Calculations with PBEsol in GPAW are used to establish the thickness of a film with (100) faces that gives BaSeS3 (P2_1/m) a minimum direct gap of 1.058 eV, to within 0.020 eV. Calculations are available only at the settings 5.4, 10.9, 16.3 and 21.7 Å.

At 21.7 Å, a value of 0.983 eV is obtained.

The first run was made at an extreme of the available settings, and the value obtained was too low. Only the settings on one side therefore remain, and 16.3 Å is taken next. It gives 1.065 eV. The tolerance is met, and no further runs are needed. In all, two runs were made.